# Locating the biaxial strain in the (0001) plane at which Zn2TeS (R3m) attains a prescribed band gap

Calculations with GLLB-SC in GPAW 26.7.0 are used to determine the biaxial strain in the (0001) plane at which Zn2TeS (R3m) attains a band gap of 0.83 eV, to within 0.01 eV. The geometries on which these values rest were obtained earlier by relaxation with PBEsol. Only the settings -1.6, -0.8, 0, +0.8 and +1.6 % are open to calculation, which means that the value in question has to be located within this fixed set.

The search opens with a run at +0.8 %, which gives 0.93 eV. Being too high, this calls for a change of setting, but its direction cannot be told from one run. A second run at −0.8 % gives 0.87 eV. Taking the last two results as lying on a straight line gives an estimate of about −1.87 % for the target. The closest setting available is −1.6 %, where the calculation gives 0.83 eV. The result falls within the tolerance of the target, and the search is complete after three runs.

The table below summarises the full sequence of runs just described, from the first to the last.

```
strain (%)  band gap (eV)
0.8                  0.93
−0.8                 0.87
−1.6                 0.83
```